**Screening crystals of space group P4mm for a chosen density**

The search covers 9 crystals of space group P4mm, looking for a density of 11.2 g/cm³ within 0.3 g/cm³, and each candidate is calculated individually with PBEsol in VASP. Below are the candidates together with their mean atomic mass, which is known already.

```
candidate      mean atomic mass (u)
Sc2AlGaN4                        30
Al2NiRu                          53
HfFeCoNi                         88
EuZrS2F2                         58
Mn2FeCoNi2Pt2                    92
Mg2Ag2CS                         51
Ba2BrClF2                        71
NaSr2SiI                         71
Au3Se2                          150
```

The choice of candidates is guided by earlier results for crystals of space group P4mm, in which a higher mean atomic mass has mostly gone together with a higher density. The first candidate is EuZrS2F2, and its density comes out at 6.2 g/cm³. That is too low, so the next candidate should have a mean atomic mass that is higher: Mn2FeCoNi2Pt2, with 92 u. It gives 12.2 g/cm³. A linear estimate from the last two results points to a mean atomic mass of roughly 86 u. The nearest remaining crystal is HfFeCoNi (88 u), and its result is 11.2 g/cm³. This is the crystal we were looking for, so the search stops here.